We look for a crystal with a density of 8.68 g/cm³, within 0.10 g/cm³, among 11 crystals of three elements. Each candidate is calculated separately with revPBE, using VASP.

For all candidates, the mean atomic mass is known in advance, as shown below.

| candidate | structure | mean atomic mass (u) |
|---|---|---|
| VFeC | P3m1 | 40 |
| InBN2 | P3m1 | 38 |
| TiSnC2 | R-3m | 48 |
| CdPb3S4 | Pmmm | 108 |
| LiNbO3 | cubic perovskite | 30 |
| TaCo2Ir | P4/mmm | 123 |
| Ni2BrN | P3m1 | 53 |
| YScN2 | C2/m | 40 |
| CoBiO3 | P4mm | 63 |
| ScNbO4 | P-4m2 | 34 |
| NiMoSi | half-Heusler | 61 |

Among crystals of three elements, a higher mean atomic mass has mostly gone together with a higher density in earlier results, and the search uses this as a guide. For VFeC, the first candidate, the result is 6.34 g/cm³. As the result falls short of the target, we turn to a crystal with a higher mean atomic mass, namely CoBiO3 (63 u), which yields 8.64 g/cm³. The result falls within the tolerance, so this crystal is the one sought, found after two runs.